## Finding the strain along [0001] under uniaxial stress that gives Li3N (P6/mmm) a target uniaxial stress

For Li3N (P6/mmm) we ask which strain along [0001] under uniaxial stress gives a uniaxial stress of -0.66 GPa within 0.10 GPa. The answer comes from a series of BLYP calculations carried out in Quantum ESPRESSO 7.5. We can only run the calculation at the following settings: -1, -0.5, +0.5 and +1 %.

We start at -1 % and obtain -1.45 GPa. At this point the value is too low. Recall that more stretching needs more tensile stress. Following this, we move to +0.5 %, which gives 0.73 GPa. A linear estimate from the last two runs puts the target near -0.46 %. We run at -0.5 %, the closest available setting, and get -0.71 GPa. Since this lies within the tolerance, we stop here.